On the biaxial strain in the (0001) plane required for a prescribed band gap of ZnSiN2 (R-3m)

For ZnSiN2 (R-3m), the biaxial strain in the (0001) plane is sought at which the band gap comes to 2.341 eV, with a tolerance of 0.020 eV. The runs are PBE calculations performed in ABINIT 10.8.3. Calculations can be carried out only at -3, -2, -1 and 0 %.

At 0 %, the first calculation yields 2.213 eV.

The search began at an extreme of the available settings. The value obtained there was too low, which leaves only settings on one side. Of these, −1 % is taken next and gives 2.352 eV.

Since this is within the tolerance, the search terminates here, having required two runs.

From interpolation between the calculated points, a value of exactly 2.341 eV corresponds to about −0.92 %.